## Identifying a crystal with a specified ionisation energy among films with (100) faces

Among 10 films with (100) faces, a crystal is sought whose ionisation energy lies within 0.06 eV of 5.61 eV. The ionisation energy is obtained candidate by candidate from PBEsol+D3(BJ) calculations in SIESTA. Earlier calculations give the following values of the band gap for the candidates.

| candidate | crystal structure | film | band gap (eV) |
|---|---|---|---|
| ZnCdO2(100) | Pmn2_1 | 5.1 Å | 1.03 |
| La3Ga3Se2O7(100) | – | 8 Å, Se at the surface | 0.94 |
| Cd2TeSe(100) | Pmn2_1 | 6.7 Å | 1.93 |
| AlIn2Sb3(100) | I-4m2 | 4.6 Å | 1.07 |
| ZnO(100) | P4_2/mnm | 11.0 Å | 1.23 |
| Zn3SeS2(100) | Imm2 | 9.6 Å | 2.46 |
| In2PBr(100) | Pmn2_1 | 8.3 Å | 0.30 |
| La3Ga3S2O7(100) | – | 8 Å, S at the surface | 1.56 |
| LaGaO3(100) | – | 8 Å, O at the surface | 2.54 |
| Si3GeO8(100) | Cmmm | 9.1 Å | 2.74 |

The choice among the candidates draws on earlier results for films with (100) faces, in which those with a larger band gap mostly also have a higher ionisation energy.

The search started from In2PBr(100), for which the calculated ionisation energy is 4.73 eV.

As the value is too low, the search moved to a larger band gap, taking AlIn2Sb3(100) (1.07 eV). The outcome was 4.71 eV.

The outcome for AlIn2Sb3(100) departs from the rule of thumb, as it moved away from the target. This shows that band gap alone does not decide the matter. The search goes on. Because the result is too low, a candidate with a larger band gap followed, namely Cd2TeSe(100) with 1.93 eV. The calculated value is 5.64 eV.

This crystal meets the requirement, and the search is accordingly closed.